## Which of the crystals of space group P4/mmm that contain platinum has the longitudinal speed of sound I want?

The aim is a crystal with a longitudinal speed of sound of 5.4 km/s, within 0.1 km/s, chosen from 11 crystals of space group P4/mmm that contain platinum. Candidates are calculated one by one with PET-OMat-S in UPET.

I start from the volume per atom of the candidates, which is known from earlier calculations:

| candidate | volume per atom (Å³) |
|---|---|
| Pt2WMo | 15.5 |
| ZnAgPt2 | 15.6 |
| ZnAl3Pt12 | 15.1 |
| CoNi6Pt | 11.5 |
| Zn3PtTeSe3 | 20.1 |
| Fe5Ni2Pt3 | 12.6 |
| CrFePt2 | 13.3 |
| Co2Ni9Pt | 11.2 |
| Fe6PtGe | 12.5 |
| Ag2PtIr | 16.3 |
| PdPtSi2 | 14.4 |

For crystals of space group P4/mmm that contain platinum, I know from earlier results that the longitudinal speed of sound mostly falls as the volume per atom rises. Where I need a lower longitudinal speed of sound, I pick a candidate whose volume per atom is larger. My first choice is Fe6PtGe, with a result of 4.4 km/s. Since the value lies below the target, I choose a crystal with a smaller volume per atom. This is Co2Ni9Pt (11.2 Å³), which gives 5.6 km/s. Drawing a straight line through the two latest points, I expect the target at a volume per atom of about 11.4 Å³. I take CoNi6Pt, at 11.5 Å³, the nearest one left, and obtain 5.4 km/s. That is within the tolerance, so this is the crystal I was looking for.